Calculations with PBEsol in GPAW were used to find the share of Na replaced by Li giving Na2S3 (Cmc2_1) a density of 2.222 g/cm³, within 0.010 g/cm³. Only the settings 0, 25, 50, 75 and 100 % were available for the runs.

The run at 100 % came first and gave 2.008 g/cm³. After the first run at an extreme setting gave a value that was too low, the search was limited to settings on one side. The result for 75 % was 2.065 g/cm³. A straight line through the last two runs reached the target at about 6 %. The nearest setting available, 0 %, gave 2.301 g/cm³. A linear estimate from the last two runs put the target at about 25 %. The run was made at 25 %, the nearest available, and gave 2.222 g/cm³. This was within the tolerance, and the search ended after four runs.

Each run described above appears below, in the order in which it was made.

```
share replaced (%)  density (g/cm³)
100                           2.008
75                            2.065
0                             2.301
25                            2.222
```